For MgZnCd2S4 (Pm), the biaxial strain in the (001) plane is varied until the mean nearest-neighbour distance reaches 2.3996 Å within 0.0010 Å. Each run is an LDA calculation in SIESTA 5.4.2. No values are stored for settings other than -1.2, 0, +1.2 and +2.4 %.

A first calculation at 0 % yields 2.3815 Å.

It is known that stretching a crystal usually moves its atoms apart. With the current value too low, the next setting is +1.2 %, and it gives 2.3904 Å.

Following a straight line through the last two points, the target should be reached near +2.4 %. At +2.4 %, the closest available setting, the result is 2.3991 Å.

With the target of 2.3996 Å met within the tolerance, the search ends.